A search among crystals of space group P4mm that contain palladium for a prescribed density of states near the Fermi level

From a pool of 17 crystals of space group P4mm that contain palladium, one candidate at a time is calculated with PBEsol in VASP, with the goal of finding a density of states near the Fermi level of 0.843 states/eV per atom to within 0.040 states/eV per atom.

For each candidate, the volume per atom is already available from earlier calculations and is reported below.

```
candidate     volume per atom (Å³)
Mn2Fe3Ni3Pd2                 12.16
Co2AgPd2Si5                  13.00
Co3Pd3Pt2                    13.26
MnNi3PdPt3                   12.95
Co3Pd3Sb2                    14.03
MnCoNiPd                     12.26
Ni2Pd2SiGe                   12.86
FeNi4Pd2Pt                   12.26
YPd3Ge                       17.79
BaPd2CS                      17.83
MnFeCo3Pd3                   12.49
Co2Pd2IrSi5                  12.32
ZnInCdPd                     17.52
Fe6CoNi2Pd                   11.42
PdPtIrSi3                    13.73
Co2Pd2PtSi5                  12.52
BaPd2AsP                     20.78
```

In the case of crystals of space group P4mm that contain palladium, earlier work shows that a larger volume per atom is largely associated with a lower density of states near the Fermi level, and the search is steered accordingly.

We begin with BaPd2CS, for which the density of states near the Fermi level is 0.334 states/eV per atom. The result is below the target, so PdPtIrSi3, with a smaller volume per atom of 13.73 Å³, is calculated next and gives 0.580 states/eV per atom. With the value too low, a smaller volume per atom is sought, and Mn2Fe3Ni3Pd2 (12.16 Å³) is selected. It returns 0.820 states/eV per atom. This crystal therefore meets the criterion of 0.843 states/eV per atom, and the search concludes after three runs.